The biaxial strain in the (010) plane at which BaSrHN (Cm) reaches a target density

At which biaxial strain in the (010) plane does the density of BaSrHN (Cm) reach 4.774 g/cm³, within 0.010 g/cm³? PET-MAD-S 1.6+D3(BJ) calculations in UPET answer this. The set of possible settings consists of -2, -1, 0, +1 and +2 % and nothing in between.

The search begins at -2 %, which gives 4.916 g/cm³. The current result is too high. We use the fact that stretching a crystal usually lowers its density and choose -1 % as the next setting. This run gives 4.847 g/cm³.

Through the last two results, a straight line hits the target near +0.1 %. At 0 %, the nearest setting we can use, we get 4.773 g/cm³. This matches the target 4.774 g/cm³ within the tolerance, so no further run is needed. The search uses three runs.